## Screening of films that contain niobium for a chosen value of the density of states near the Fermi level

Which of 10 films that contain niobium reaches a density of states near the Fermi level of 0.86 states/eV per atom within 0.03 states/eV per atom? I address this with PBEsol calculations in the unnamed plane-wave code, one candidate after another. From earlier calculations, I have the following values of mean nearest-neighbour distance for the candidates.

```
candidate,crystal structure,film,mean nearest-neighbour distance (Å)
NbSn2(010),Fddd,4.9 Å,2.7437
NbW2CN2(100),C2,9.1 Å,2.1051
TiTaNb2C4(110),P4mm,4.4 Å,2.1261
Sr2NbRuO6(100),I4/m,11.1 Å,2.0488
TaNbC2(010),R-3m,6.3 Å,2.1203
TiNbO4(100),–,"13 Å, O at the surface",1.9063
NbMoAs2(10-10),P-3m1,11.5 Å,2.5073
TaNb(010),Cmmm,18.5 Å,2.7954
Nb2Ni(101),I4/mcm,11.4 Å,2.5134
NbRuO2(110),–,"8 Å, Ru at the surface",2.0195
```

Earlier results for films that contain niobium show that those with a larger mean nearest-neighbour distance mostly have a higher density of states near the Fermi level. I use this trend to guide the choice of the next candidate. The first candidate is NbW2CN2(100), for which I obtain 0.38 states/eV per atom. Since the value is too low, the next candidate should have a larger mean nearest-neighbour distance. I take NbMoAs2(10-10) (2.5073 Å), which yields 0.56 states/eV per atom. With the result below the target, I move to TaNb(010), whose mean nearest-neighbour distance of 2.7954 Å is larger. The calculation gives 1.34 states/eV per atom. The last two results, joined by a straight line, place the target at a mean nearest-neighbour distance of roughly 2.6181 Å. I take Nb2Ni(101), whose mean nearest-neighbour distance of 2.5134 Å is closest, and obtain 1.15 states/eV per atom. For a target of 0.86 states/eV per atom, the results so far narrow the expected mean nearest-neighbour distance to the interval from 2.5073 Å to 2.5134 Å. None of the untried candidates lies within this interval, and the search therefore ends without a hit. The best result, obtained for Nb2Ni(101), was 1.15 states/eV per atom.